For GaN (wurtzite), the question is which biaxial strain in the (0001) plane brings the strain normal to the plane to −0.46 %, within 0.05 %. Runs with PBE in CP2K settle it. We are restricted to the settings -1, -0.5, +0.5 and +1 %, since these are the only ones for which calculations can be run.

Starting at +0.5 %, we find −0.22 %.

The value so far is too high. Since a crystal that is stretched in a plane usually gets thinner across it, the next setting lies on the side that corrects this, and it is +1 %. It gives −0.44 %. This lies within the tolerance of the target, so the search ends after two runs.